At which biaxial strain in the (001) plane does the density of WMo2Si6 (C222) come to 7.893 g/cm³, within 0.020 g/cm³? This is determined here by calculations with PBEsol, carried out in VASP 6.6.1. Only the settings -4.5, -3, -1.5 and 0 % were available for the runs.

The first run, at 0 %, gives 7.578 g/cm³. At this point the result is too low. It is known that stretching a crystal usually lowers its density. This points the search toward -3 %, where the value is 7.898 g/cm³.

That value is close enough to the target of 7.893 g/cm³, and no further runs are needed. By interpolation between the results, a value of exactly 7.893 g/cm³ corresponds to about -2.95 %.